### Strain along [100] under uniaxial stress as a control on the transverse strain of Zr2SiGeO8 (I-4)

Our target is a transverse strain of 0.54 % for Zr2SiGeO8 (I-4), within 0.05 %. We vary the strain along [100] under uniaxial stress and calculate each setting with PBE in VASP 6.6.1. Here the calculation accepts only a few settings, namely -1.6, -0.8, +0.8 and +1.6 %.

Our first setting is +1.6 %. It gives −0.52 %. The last value is too low, and a crystal that is stretched in one direction usually shrinks across it. So we step to −0.8 %, where the calculation returns 0.27 %. A straight line through the last two runs reaches the target at about −1.62 %. The nearest available setting is −1.6 %, which gives 0.55 %. We are now within the tolerance, so no further run is needed. The search takes three runs in total.